Locating the pressure at which Ta2NbVO10 (Amm2) attains a given volume per atom

The aim was to find the pressure for which Ta2NbVO10 (Amm2) has a volume per atom of 15.103 Å³, to a tolerance of 0.200 Å³. Calculations were carried out with MACE-MPA-0 in MACE 0.3.16. Runs are available at 0, 5, 10, 15 and 20 GPa and at no other settings.

We began at 0 GPa, which yielded 16.976 Å³. The next setting, 10 GPa, was selected on physical grounds: the value so far was too high, and pressure lowers the volume per atom. This run gave 15.073 Å³.

The result is within the tolerance, and no further runs were needed. In total the search took two runs. Interpolating between the runs, exactly 15.103 Å³ would be reached at about 9.84 GPa.